Our task is to find, among 8 crystals of space group R3m, a crystal with a band gap of 0.42 eV, within 0.03 eV. Each candidate gets its own PBEsol calculation in PySCF 2.15.1. We take the crystal structures as relaxed beforehand with r2SCAN, and compute everything here on top of them. We already know the mean atomic mass of every candidate, so we list it here:

```
candidate  mean atomic mass (u)
Ga2AsP                       61
AlInAsP                      62
KNbS3                        46
Sn4Se3S5                     73
SiSn2Pb                     118
Sn4Te3S5                     85
SiGeSn2                      85
GaHgSbTe                    130
```

Earlier results for crystals of space group R3m show that those with a higher mean atomic mass mostly have a smaller band gap. We use that to pick which candidate to try.

We begin with GaHgSbTe and get 0.00 eV. That is too low, so we pick a crystal with a lower mean atomic mass: Sn4Te3S5, at 85 u, which gives 0.00 eV. That lands too low. We choose KNbS3, which has a lower mean atomic mass of 46 u, and get 0.43 eV. That matches what we want, so this crystal is our answer.